**Screening crystals that contain chlorine by mean nearest-neighbour distance**

There are 14 crystals that contain chlorine to choose from. We want one whose mean nearest-neighbour distance is 2.3954 Å, within 0.0500 Å, and we calculate one candidate at a time with SevenNet-l3i5 in SevenNet 0.13.0. The mean atomic mass of every candidate is known beforehand and is shown below.

```
candidate           mean atomic mass (u)
CaClF (P6_3/mmc)                      32
CsPbICl2 (P4/mmm)                    108
K5Br4Cl (I4/mmm)                      55
Cs2SiCl5F (I4mm)                      54
ZrFeN2Cl (F222)                       42
Cu4NCl (P-43m)                        51
Na5Br4Cl (I4/mmm)                     47
LiCl (zinc blende)                    21
Cs6IClO2 (P-6m2)                      99
MgZnCl4 (Cmmm)                        39
Cs2CdClF3 (Immm)                      67
NaClO3 (P2_13)                        21
PbClF (P6_3/mmc)                      87
KTlCl2 (P4/mmm)                       79
```

In earlier results for crystals that contain chlorine, crystals with a higher mean atomic mass mostly show a larger mean nearest-neighbour distance. The choice of candidate follows this trend.

We start the search with K5Br4Cl and obtain 3.2823 Å.

The value is above the target. We therefore choose LiCl, which has a lower mean atomic mass of 21 u, and obtain 2.3973 Å.

That is close enough to 2.3954 Å, and the search ends with this crystal.